The search concerns WMo (Cmmm) and asks which biaxial strain in the (010) plane brings its maximum zone-centre phonon frequency without LO shift to 137 cm⁻¹, within 4 cm⁻¹. The answer is obtained from CHGNet 0.3.0 calculations in the chgnet package. Calculations are available only at 0, +1.5, +3 and +4.5 %.

Starting at +3 %, the calculation gives 128 cm⁻¹. The value is lower than the target. To establish which way to proceed, a second calculation is performed at +4.5 %, which yields 118 cm⁻¹. A straight line through the last two runs reaches the target at about +1.6 %. The nearest available setting lies at +1.5 %, where the result is 147 cm⁻¹. Between the neighbouring settings +1.5 % and +3 % the result passes through 137 cm⁻¹, but neither setting gives a value within the tolerance. The closest result, 128 cm⁻¹, belongs to +3 %. A linear estimate places the target at about +2.3 %.

The runs described above are listed below in the order in which they were carried out.

| strain (%) | max. phonon at Γ, no LO shift (cm⁻¹) |
|---|---|
| 3 | 128 |
| 4.5 | 118 |
| 1.5 | 147 |